### Matching a target bulk modulus within crystals that contain silicon

The question is which of 10 crystals that contain silicon reaches a bulk modulus of 200.4 GPa, within 4.0 GPa. Each candidate is calculated in turn, with SevenNet-0 in SevenNet.

Earlier calculations give the volume per atom of each candidate. The table lists them.

```
candidate	volume per atom (Å³)
In2SiGeO7 (Cm)	12.930
Ti3Co2NiSi2Ge (Pm)	13.263
Ti3Co3Si2Ge (P-6)	13.220
Si3GeC2 (C2)	13.312
Sc2SiGe (Amm2)	18.745
PdPtSiGe (Pmc2_1)	16.033
WSiC2 (Pmc2_1)	10.925
In6IrSi2O8 (Fm-3m)	15.652
Zn2SiSnO6 (R3)	10.196
CoNiRu2Si8 (R-3m)	14.177
```

Earlier data on crystals that contain silicon: volume per atom and bulk modulus mostly move in opposite directions. So a larger volume per atom points to a lower bulk modulus. This guides the selection. Run 1 is for PdPtSiGe. It gives 131.3 GPa. This is too low. The next choice is In2SiGeO7, whose volume per atom is smaller, at 12.930 Å³. It gives 134.0 GPa. Below the target. Next candidate: Zn2SiSnO6, with a smaller volume per atom of 10.196 Å³. Result: 199.6 GPa. It matches 200.4 GPa within the tolerance. The search ends with this crystal.